**Adjusting share of Ga replaced by Al to reach a target mean nearest-neighbour distance in Ga2InN3 (Cm)**

To find the share of Ga replaced by Al at which Ga2InN3 (Cm) has a mean nearest-neighbour distance of 1.980 Å within 0.003 Å, runs at several settings are calculated with SCAN in VASP 6.6.1. Calculations are available only at 0, 25, 50, 75 and 100 %.

The calculation at 25 %, the first in the series, gives 1.961 Å. Too low so far. A second run at 50 % is needed to see which way to go, and it gives 1.942 Å. On a straight line through the last two runs, the target falls at roughly 0 %. The next run is therefore at 0 %, which gives 1.978 Å. That is close enough to the target of 1.980 Å, and the search stops here.